The question here is which strain along [010] under uniaxial stress gives CaGe2O5 (P-1) a minimum direct gap of 2.446 eV, within 0.002 eV. I calculated it with PBE in the unnamed plane-wave code. I have -1.5, 0, +1.5 and +3 % to choose from when setting up runs, and nothing in between.

Starting at 0 %, I get 2.443 eV. The result is too low. I made a second run at -1.5 % to find the direction, and it gives 2.447 eV. This lies within the tolerance, which ends the search after two runs.